In this exercise I search 9 films that contain oxygen for an electron affinity of 2.1 eV, within 0.1 eV, calculating one candidate at a time with r2SCAN in the unnamed plane-wave code. From earlier calculations I already know the band gap of every candidate:

| candidate | crystal structure | film | band gap (eV) |
|---|---|---|---|
| ThSeO(100) | P4/nmm | 8.0 Å | 2.2 |
| LaNbO4(101) | I4_1/a | 4.9 Å | 4.9 |
| LaSO(110) | Cmce | 5.4 Å | 2.5 |
| ScInCdO4(11-20) | R3m | 6.8 Å | 2.0 |
| Sr2ScBiO6(11-20) | R-3 | 11.6 Å | 1.6 |
| In2Ge2O7(110) | C2/m | 10.5 Å | 2.4 |
| Na3VO4(100) | I-42m | 12.5 Å | 3.0 |
| SrZnO2(010) | Pnma | 6.6 Å | 2.1 |
| LaAgSO(100) | P4/nmm | 4.1 Å | 1.7 |

I choose the candidates using a trend from earlier results: among films that contain oxygen, the electron affinity is mostly smaller where the band gap is larger. Starting with In2Ge2O7(110), I find 5.4 eV. The result is above the target. I therefore choose Na3VO4(100), with a larger band gap of 3.0 eV, and get 2.7 eV. This is too high, so I take a crystal with a larger band gap next: LaNbO4(101), whose band gap is 4.9 eV. It gives 2.1 eV. This is the crystal I was looking for, so the search ends after three runs.